The goal is a Debye temperature of 367 K, within 20 K, and the candidates are 9 crystals of space group I4/m. Calculations with MACE-MPA-0 in MACE 0.3.16 are done for one candidate at a time. Previous calculations provide the mean nearest-neighbour distance for all candidates, summarised here.

```
candidate	mean nearest-neighbour distance (Å)
Mg4ZnO5	2.117
Mg4ZnSe5	2.726
Mg4ZnS5	2.582
NbNi4	2.524
Sc4GaN5	2.211
Hf5CN4	2.255
Ti5CN4	2.112
Hf4CrN5	2.203
Sr5TeSe4	3.129
```

Since earlier results for crystals of space group I4/m mostly pair a larger mean nearest-neighbour distance with a lower Debye temperature, the mean nearest-neighbour distance of each candidate serves as a guide to its Debye temperature.

We start with Sr5TeSe4, which gives 248 K. The result is below the target. We therefore move to a crystal with a smaller mean nearest-neighbour distance, namely Mg4ZnS5 (2.582 Å), which gives 494 K. The result is above the target. We therefore move to a crystal with a larger mean nearest-neighbour distance, namely Mg4ZnSe5 (2.726 Å), which gives 360 K. The result lies within the tolerance, which makes this the crystal the search set out to find.